Formation energy among crystals of space group R3m that contain carbon

We look among 11 crystals of space group R3m that contain carbon for one with a formation energy of -0.170 eV/atom, within 0.007 eV/atom. Each candidate is calculated separately with PET-OMAD-S+D3(BJ) in UPET.

The following table gives the known mean atomic mass of each candidate.

```
candidate  mean atomic mass (u)
ZrSiC2                     35.8
HfSiC2                     57.6
Si4SnC5                    29.1
Si7SnC8                    25.7
ZrSi4C5                    26.4
HfSi3C4                    38.8
Al2CS                      24.5
TiSi3C4                    22.5
TiSiC2                     25.0
ZrSi3C4                    27.9
Si4GeC5                    24.5
```

Previous results for crystals of space group R3m that contain carbon indicate that the formation energy is mostly higher when the mean atomic mass is higher. That helps us choose among the candidates.

1. For ZrSi3C4, the first crystal we calculate, the formation energy is -0.095 eV/atom.
2. The value exceeds the target. Next is TiSi3C4, with a lower mean atomic mass, namely 22.5 u. The calculation gives -0.180 eV/atom.
3. The result is below target, so Si4GeC5, with a higher mean atomic mass of 24.5 u, is next. It gives -0.170 eV/atom.

So this is the crystal we were looking for.